To find the biaxial strain in the (100) plane giving Zr2CrSi6 (C222) a mean nearest-neighbour distance of 2.53 Å (tolerance 0.01 Å), a series of PBE calculations was run in VASP. Only the settings -3.6, -2.4, -1.2 and 0 % can be run.

At 0 %, the calculated value is 2.55 Å. The current result is too high. Since stretching a crystal usually moves its atoms apart, the next run uses -1.2 %, on the side this indicates. It gives 2.53 Å. The target is reached at -1.2 % (2.53 Å), after two runs.